**On the strain along [100] under uniaxial stress required for a given volume per atom of NbW7 (P-4m2)**

For NbW7 (P-4m2), the strain along [100] under uniaxial stress is sought at which the volume per atom comes to 16.081 Å³, within 0.010 Å³. Each run is a calculation with PBEsol in VASP. The set of settings at which calculations were possible is limited to -0.8, 0, +0.8 and +1.6 %.

The starting point is 0 %, for which the calculation returns 16.157 Å³. The value obtained so far is too high. Since stretching a crystal usually gives it more volume, the next run uses -0.8 %, which gives 16.083 Å³. With this result inside the tolerance, the search is complete after two runs.